Calculations with PET-OMat-S in UPET 0.3.1 are used to find the pressure for which CdPbSeS (R3m) attains a lattice parameter a of 4.0993 Å, to within 0.0040 Å. The settings considered here are restricted to 0, 1, 2 and 4 GPa.

At 0 GPa, a value of 4.1464 Å is obtained. It is known that pressure usually shortens the lattice parameters. With the current value too high, the calculation was therefore repeated at 2 GPa, which yielded 4.1000 Å. The result is therefore sufficiently close to the target of 4.0993 Å, and no further runs were needed.